**Crystals that contain gallium: locating a crystal with a chosen minimum direct gap**

We search 13 crystals that contain gallium for a minimum direct gap of 1.2 eV. The tolerance is 0.1 eV. Candidates are calculated one after the other with r2SCAN in VASP 6.6.1. Structural relaxation was done separately, with PBE.

Below, each candidate appears with its known mean atomic mass.

| candidate | structure | mean atomic mass (u) |
|---|---|---|
| YGa4N5 | Immm | 43.78 |
| Al2Ga3In3N8 | P3m1 | 44.98 |
| Ga3AlN4 | P3m1 | 36.52 |
| Al3Ga2InN6 | Cm | 34.94 |
| ScGa2InO6 | R3 | 39.52 |
| Ga6AsP5 | P3m1 | 54.01 |
| AlGaS3 | R32 | 38.58 |
| GaAl3N4 | P3m1 | 25.84 |
| AlGa2SbP2 | Cm | 58.36 |
| AlGaCu2O4 | P2/m | 35.97 |
| Sc2Al3GaN6 | C2/m | 27.05 |
| GaBi3O6 | R3 | 79.27 |
| Al2Ga2InSb5 | R3m | 91.70 |

This trend holds for crystals that contain gallium in earlier results: a higher mean atomic mass mostly means a smaller minimum direct gap. It guides the next choice.

First, Al3Ga2InN6: the minimum direct gap is 2.3 eV.

Too high, so a crystal with a higher mean atomic mass is tried: Ga6AsP5, at 54.01 u, which gives 1.3 eV.

This crystal is the one sought, and the search stops.